**Search for a specific substitution energy among antimony-doped crystals that contain germanium**

Which of the 9 antimony-doped crystals that contain germanium has a substitution energy within 0.1 eV of 1.2 eV? I calculated the candidates in turn with r2SCAN, using VASP. Listed here is the change in volume per atom of each candidate, as obtained in earlier calculations.

```
candidate  crystal structure                      defect  change in volume (%)
Si2Ge5Sn                P3m1  Sb-doped, cell of 32 atoms                 0.216
Si4GeC                  P3m1  Sb-doped, cell of 24 atoms                 2.536
Zn4GeSnO8              F-43m  Sb-doped, cell of 28 atoms                 6.658
V3Ge                   Pm-3n  Sb-doped, cell of 32 atoms                 1.475
CdGeO3                  R-3c  Sb-doped, cell of 40 atoms                 3.525
Ge4Te3Se                  Pm  Sb-doped, cell of 32 atoms                 0.367
Si3Ge2                    Cm  Sb-doped, cell of 30 atoms                 1.766
SiGeSn2                  R3m  Sb-doped, cell of 28 atoms                 0.231
Si3Ge3C2                P3m1  Sb-doped, cell of 32 atoms                 2.236
```

As a guide, earlier results for antimony-doped crystals that contain germanium suggest that a larger change in volume per atom usually goes with a higher substitution energy, and candidates are chosen on that basis.

1. For the first candidate, Sb-doped Si2Ge5Sn, the substitution energy comes out as 0.5 eV.
2. The value is too low. Moving to a larger change in volume per atom, the next candidate was Sb-doped Si3Ge2, with 1.766 %, and it gave 1.1 eV.

Sb-doped Si3Ge2 meets the target with 1.1 eV, after two runs.